The target here is an electronic permittivity of 7.428 for GeC (P6_3mc), accepted within 0.008. Runs at different values of the strain along [0001] under uniaxial stress are calculated with r2SCAN in the unnamed code until one meets it. Calculations are possible at -4.5, -3, -1.5 and 0 %. Settings in between these values are not covered.

A first run is made at 0 %. It gives 7.583.
The first run used the setting at one end of the available range, and its result was too high. Only settings on one side of it remain, so the next run uses -3 %, which gives 7.459.
The last step went the right way but not far enough, so the next run is at -4.5 %, further on. It gives 7.426.
The search is complete after three runs, because this value is within the tolerance.
If the results are interpolated, the setting for exactly 7.428 comes out at about -4.41 %.

The table below lists every run described above, in the order in which it was made.

```
strain (%)  electronic relative permittivity
0                                      7.583
-3                                     7.459
-4.5                                   7.426
```